We look for a density of states near the Fermi level of 0.308 states/eV per atom, within 0.020 states/eV per atom, among 10 crystals that contain oxygen. The candidates are calculated one after the other with PBE+D3, run in CP2K 2026.2. The atomic positions and cell shapes had already been relaxed with PBE+D3(BJ). The present calculations start from those structures.

We start from what is known. The following table lists the mean atomic mass of each candidate.

| candidate | structure | mean atomic mass (u) |
|---|---|---|
| AlAuSeO | R3m | 80 |
| Au2Hg2O5 | P-3m1 | 97 |
| Sr2CuI2O2 | I4/mmm | 75 |
| AlCuSeO | R3m | 46 |
| InCuO2 | P4mm | 53 |
| SnO | P4/nmm | 67 |
| Cd2Au2O5 | P-3m1 | 78 |
| InHgO2 | P4mm | 87 |
| InAuO2 | P4mm | 86 |
| AlAgSeO | R3m | 57 |

Earlier results for crystals that contain oxygen show that those with a higher mean atomic mass mostly have a higher density of states near the Fermi level. We use this to guide the choice.

We start the search with InAuO2 and obtain 0.601 states/eV per atom. The value is above the target. We therefore choose AlAgSeO, which has a lower mean atomic mass of 57 u, and obtain 0.297 states/eV per atom. That is close enough to 0.308 states/eV per atom, and the search ends with this crystal.